Using PBEsol in GPAW, I search for the biaxial strain in the (0001) plane at which the minimum direct gap of CsRbMg2Cl6 (P-6m2) equals 4.884 eV, within 0.006 eV. Before these calculations, I relaxed the crystal structures with PBE. I can only run the calculation at the following settings: -3, -2, -1 and 0 %.

My first run is at 0 %. The result is 4.764 eV. My first run used a setting at the end of the range, and its value came out too low. Only settings on one side remain, so I try -1 % next, which gives 4.805 eV. A linear estimate based on the last two runs gives about -2.9 %. Since -3 % is the nearest setting available, I run it and find 4.883 eV. That meets the tolerance, and the search is complete.